I wanted to find the pressure at which InSb (zinc blende) has a shortest interatomic distance of 2.782 Å (tolerance 0.020 Å), so I ran the unnamed code with r2SCAN at several settings. Of all the settings, only -2, -1, 0, 3, 7, 15, 30, 50 and 75 GPa are open to me for runs.

The first calculation was at 0 GPa. It came out at 2.840 Å. The value so far was too high. Since pressure usually brings the atoms closer together, I knew which side to go to, and the next run at 15 GPa gave 2.648 Å. A linear estimate from the two latest runs gives about 4.5 GPa. The nearest available setting is 3 GPa, and there the result was 2.784 Å. That falls within the tolerance, so I did not need further runs. It took three runs in all.